### Which of the crystals of space group P6/mmm that contain mercury has the wanted density of states near the Fermi level

The aim is to find, among 10 crystals of space group P6/mmm that contain mercury, one with a density of states near the Fermi level of 0.63 states/eV per atom (tolerance 0.01 states/eV per atom). Each candidate is calculated in turn with PBEsol in VASP. The table lists the volume per atom for each candidate, from previous calculations.

| candidate | volume per atom (Å³) |
|---|---|
| NaHg2 | 23.352 |
| CdHg2 | 22.965 |
| SrHg2 | 27.831 |
| Hg | 24.384 |
| Hg2Pb | 25.326 |
| LiHg2 | 20.729 |
| YHg2 | 23.099 |
| CaHg2 | 24.645 |
| LaHg5 | 24.796 |
| CaHg5 | 25.324 |

Earlier results for crystals of space group P6/mmm that contain mercury show that those with a larger volume per atom mostly have a higher density of states near the Fermi level. That guides the choice here.

LiHg2 first: 0.30 states/eV per atom.

Too low, so next a crystal with a larger volume per atom: CaHg5 (25.324 Å³), which gives 0.38 states/eV per atom.

The result is too low. SrHg2, whose volume per atom is 27.831 Å³ and so larger, gives 0.63 states/eV per atom.

This crystal meets the target within the tolerance. Total: three runs.